Objective: the biaxial strain in the (0001) plane at which Pt4Se5S3 (P3m1) has an in-plane stress of 2.05 GPa, to within 0.40 GPa. Method: rev-vdW-DF2 as implemented in VASP 6.6.1. Calculations are available only at the following settings: -2.4, -1.2, +1.2 and +2.4 %.

The search starts at -1.2 %, giving -2.00 GPa.

The current value is too low. Since more stretching needs more tensile stress, the next run uses +1.2 % and gives 2.14 GPa. The target of 2.05 GPa is thus reached within tolerance after two runs.